### Screening crystals that contain iron for a set mean nearest-neighbour distance

We have 8 crystals that contain iron and want one with a mean nearest-neighbour distance of 2.690 Å, give or take 0.020 Å. Each candidate gets its own PBEsol calculation in VASP 6.6.1.

For each candidate, the table lists the mean atomic mass, which is known beforehand.

| candidate | mean atomic mass (u) |
|---|---|
| NaFe2Sb2 (I4/mmm) | 75.6 |
| VFe2Si (Heusler) | 47.7 |
| NaFeF3 (Cmcm) | 27.2 |
| Mn2Fe2Ni (I4mm) | 56.1 |
| FeO (rock salt) | 35.9 |
| LaAl2FeO6 (Fm-3m) | 34.5 |
| In2Fe3 (R-3m) | 79.4 |
| LaLuFe4 (F-43m) | 89.5 |

In earlier results for crystals that contain iron, candidates whose mean atomic mass is higher mostly have a mean nearest-neighbour distance that is larger. This guides which one the search tries.

First up is VFe2Si, yielding 2.408 Å. Since the value lies below the target, we choose NaFe2Sb2 for its higher mean atomic mass, 75.6 u. Its result is 2.697 Å. The result meets the target of 2.690 Å, so this crystal is the answer.